Formation energy among crystals of four elements

The task is to find, among 10 crystals of four elements, a crystal whose formation energy is -1.582 eV/atom to within 0.100 eV/atom. The formation energy is computed with PBEsol in the unnamed code, one crystal after another.

The table lists the mean atomic mass of the candidates, which is known in advance.

```
candidate             mean atomic mass (u)
Sr2MnTeO6 (I4/m)                        45
YInPt2As (P4/nmm)                      134
MgGeAsP (I2_12_12_1)                    51
La2NbVO8 (I-4)                          46
Mg2SiSnO6 (R3)                          29
K2HfPbO4 (P-3m1)                        66
AuPdSn6Bi2 (C2)                        143
NaLiCr2F8 (Immm)                        24
ZrCdCu2Te4 (Aem2)                      105
Hf2Ti2CrN5 (Imm2)                       57
```

For crystals of four elements, earlier results suggest a simple rule: a higher mean atomic mass usually means a higher formation energy. We let this rule steer the search.

Starting with Mg2SiSnO6, we find a formation energy of -2.460 eV/atom. The result is below target, so Hf2Ti2CrN5, with a higher mean atomic mass of 57 u, is next. It gives -1.593 eV/atom. This is the crystal that meets the target of -1.582 eV/atom, so the search is complete.